For CsHgAs3O6 (R3), the aim is a volume per atom of 19.68 Å³, within 0.05 Å³. The biaxial strain in the (0001) plane is varied, and each setting is calculated with PBEsol in VASP 6.6.1. No settings other than -1, 0, +1 and +2 % can be run.

At 0 %, the first calculation gives 19.96 Å³. So far the value is too high. The relevant fact is that stretching a crystal usually gives it more volume. Accordingly, −1 % is tried next. Its result is 19.65 Å³. The target of 19.68 Å³ is thus met within the tolerance. The search ends after two runs. By interpolating between the runs, a value of precisely 19.68 Å³ is expected near −0.90 %.